### Finding the biaxial strain in the (0001) plane for a target volume per atom in MoC (WC type)

At which biaxial strain in the (0001) plane does the volume per atom of MoC (WC type) come to 10.600 Å³, within 0.020 Å³? This is answered with calculations in the unnamed plane-wave code, using r2SCAN. Calculations are available only at -0.75, 0, +0.75 and +1.5 %.

At 0 %, the first run gives 10.337 Å³. The current value is too low. From physics, stretching a crystal usually gives it more volume. The search therefore moves to +1.5 %. This run gives 10.589 Å³. That meets the target of 10.600 Å³. No further runs are needed.